# Search among crystals that contain germanium for a set effective hole mass

Which of 11 crystals that contain germanium has an effective hole mass of 1.511 mₑ, within 0.070 mₑ? We calculate the effective hole mass one candidate at a time with GLLB-SC in GPAW. The crystal structures had been relaxed with r2SCAN before these calculations.

Earlier calculations already provide the minimum direct gap for every candidate, listed here.

```
candidate  structure  minimum direct gap (eV)
SiGe3O8         C2/m                     4.46
CaGeN2          R-3m                     3.04
Ge3SnO8         C2/m                     3.22
Si4Ge5Sn         I-4                     1.59
Ge2TeS            Cm                     0.94
ZrSi2GeO8       C2/m                     5.88
Mg2SiGeN4         Pc                     5.91
BaGe6N8         Imm2                     4.99
Si5Ge6Sn          Pm                     0.61
Si13Ge            Cm                     1.21
ZnGeN2        Pna2_1                     3.06
```

Among crystals that contain germanium, a larger minimum direct gap has mostly gone with a larger effective hole mass in earlier results, and the search uses this as a guide.

We begin with ZnGeN2, which gives 0.491 mₑ.

This is too low, so the next candidate has a larger minimum direct gap: ZrSi2GeO8, with 5.88 eV. It gives 1.848 mₑ.

A linear estimate from the last two results gives a minimum direct gap of about 5.18 eV. The closest remaining candidate is BaGe6N8, at 4.99 eV, which yields 1.601 mₑ.

The straight line through the last two results reaches the target at a minimum direct gap of about 4.67 eV. Next is SiGe3O8, whose minimum direct gap of 4.46 eV is nearest, and the result is 1.526 mₑ.

With this, the crystal that was looked for is found.